**Tuning the mean nearest-neighbour distance of ZrNiSi2 (Pmn2_1) by biaxial strain in the (010) plane**

For ZrNiSi2 (Pmn2_1), the biaxial strain in the (010) plane is adjusted until the mean nearest-neighbour distance comes to 2.461 Å, within 0.001 Å. The mean nearest-neighbour distance is calculated with PBE in CP2K. Runs are available only at -1.5, -1, -0.5 and 0 %.

The first run, at 0 %, gives 2.465 Å.

The last result was too high. The next setting was chosen on the side indicated by a known effect. That effect is that stretching a crystal usually moves its atoms apart. With -1 %, the value is 2.456 Å.

From a straight line through the last two runs, the target lies at about -0.44 %. At -0.5 %, the nearest setting, the result is 2.461 Å.

No further runs are needed. The tolerance is met.

Each run described above appears in the table below. The order is the order of computation.

\begin{tabular}{lr}
\hline
strain (\%) & mean nearest-neighbour distance (Å) \\
\hline
0 & 2.465 \\
-1 & 2.456 \\
-0.5 & 2.461 \\
\hline
\end{tabular}